At which pressure does the mean nearest-neighbour distance of AlGa3O6 (Cm) reach 1.851 Å, within 0.002 Å? We answer this with GFN1-xTB calculations in tblite. Runs can be carried out at 0, 2.5, 5, 7.5 and 10 GPa but not in between or beyond these settings.

Our first run is at 0 GPa and gives 1.884 Å. So far the value is too high. Since pressure usually brings the atoms closer together, the next run moves to the side that this points to, with 2.5 GPa, and gives 1.875 Å. A linear estimate through the two most recent results points to about 9.2 GPa. At 10 GPa, the nearest setting available, we get 1.850 Å. Since this lies within the tolerance, no further runs are needed.